To find which of 10 crystals of space group R-3m reaches a formation energy of -0.9415 eV/atom within 0.0500 eV/atom, the formation energy is calculated for one candidate after another with MACE-MPA-0 in MACE.

Candidates and their mean nearest-neighbour distance, from prior calculations:

```
candidate	mean nearest-neighbour distance (Å)
HfNb4C5	2.2603
ZnPtO2	1.9957
K2Sn2O3	2.3591
CaAg4As2	2.7724
Fe3Ni4Pt	2.5743
Zr3Hf2C5	2.3418
Zr2FeCo3	2.5844
Mg2SbBr	2.9122
DyZnPO	2.3292
MgCr4Te8	2.7441
```

For crystals of space group R-3m, previous results link a larger mean nearest-neighbour distance to a higher formation energy in most cases, which informs the next choice.

The first candidate is Mg2SbBr, with a calculated formation energy of -0.7083 eV/atom. This is too high, so the next candidate has a smaller mean nearest-neighbour distance: CaAg4As2, with 2.7724 Å. It gives -0.2948 eV/atom. CaAg4As2 does not follow the rule of thumb: its result moved away from the target. Other factors besides mean nearest-neighbour distance play a part. Since the value is above the target, a candidate with a smaller mean nearest-neighbour distance follows: Fe3Ni4Pt, at 2.5743 Å. Result: -0.0548 eV/atom. Contrary to the rule of thumb, Fe3Ni4Pt is further from the target than the previous candidate. The mean nearest-neighbour distance is not the only factor. Since the value is above the target, a candidate with a smaller mean nearest-neighbour distance follows: HfNb4C5, at 2.2603 Å. Result: -0.6579 eV/atom. Since the value is above the target, a candidate with a smaller mean nearest-neighbour distance follows: ZnPtO2, at 1.9957 Å. Result: -0.9428 eV/atom. It matches the target of -0.9415 eV/atom. Search complete after five runs.